The question is which strain along [001] under uniaxial stress brings the minimum direct gap of ZrHf3O8 (P-42m) to 4.52 eV, with a tolerance of 0.01 eV. It is answered with PBE calculations in CP2K. Results can be obtained for -2, -1, 0, +1 and +2 %, and for no setting in between or beyond.

Starting at 0 %, the result is 4.54 eV. A second run at +1 % is needed to establish the direction, since the first value is too high. It gives 4.57 eV.

Fitting a straight line to the last two results puts the target near -0.7 %. The run is made at -1 %, the nearest available setting, giving 4.48 eV. The target of 4.52 eV lies between the results for the neighbouring settings -1 % and 0 %. Neither result is within the tolerance, so the search ends without a match. The closest is 0 % at 4.54 eV, and linear interpolation places the target near -0.3 %.

The table lists the runs above in the sequence in which they were made.

```
strain (%)	minimum direct gap (eV)
0	4.54
1	4.57
-1	4.48
```